# The linear thermal expansion coefficient at 300 K of crystals of the CsCl type: looking for a match

Among 11 crystals of the CsCl type, the search is for a crystal with a linear thermal expansion coefficient at 300 K of 6.48 ×10⁻⁶/K, allowing 0.90 ×10⁻⁶/K. Each candidate's linear thermal expansion coefficient at 300 K is computed in turn with PBEsol in VASP.

The following table gives the shear modulus for every candidate, taken from earlier calculations.

| candidate | shear modulus (GPa) |
|---|---|
| WMo | 142 |
| AlOs | 130 |
| BeAu | 54 |
| BeRh | 114 |
| CaPd | 21 |
| HfOs | 127 |
| SrLi | 8 |
| TiTc | 84 |
| ScCd | 37 |
| RbCl | 12 |
| TaW | 80 |

Previous results for crystals of the CsCl type reveal that the shear modulus and the linear thermal expansion coefficient at 300 K tend to move in opposite directions, those with a higher shear modulus mostly having a smaller linear thermal expansion coefficient at 300 K. This helps to narrow the search.

1. The search starts with RbCl, which gives 50.43 ×10⁻⁶/K.
2. The result exceeds the target, and the search turns to a higher shear modulus. The choice is WMo, at 142 GPa, which yields 4.69 ×10⁻⁶/K.
3. A linear estimate from the last two results gives a shear modulus of about 137 GPa. AlOs is nearest among those left. Its shear modulus is 130 GPa, and it gives 7.20 ×10⁻⁶/K.

This is the crystal the search was meant to find, and it took three runs to reach it.